Target: a minimum direct gap of 2.034 eV for Al2Ga4As3P3 (Pm), with a tolerance of 0.010 eV. The setting to vary is the strain along [100] under uniaxial stress, and the calculations use HSE06@PBE in GPAW. Structural relaxation was done beforehand, with r2SCAN. The settings available for the runs are 0, +1.2, +2.4 and +3.6 %, and no others.

The first run, at +3.6 %, gives 1.790 eV.

The value from the first run, made at the extreme setting, is too low. With only one direction left, we take +1.2 % next. The result is 1.986 eV.

The step helped but was too small. A run further along, at 0 %, gives 2.031 eV.

This is within the tolerance, so the search ends here.

Here is every run from the steps above, listed in the order we made them.

```
strain (%)  minimum direct gap (eV)
3.6                           1.790
1.2                           1.986
0                             2.031
```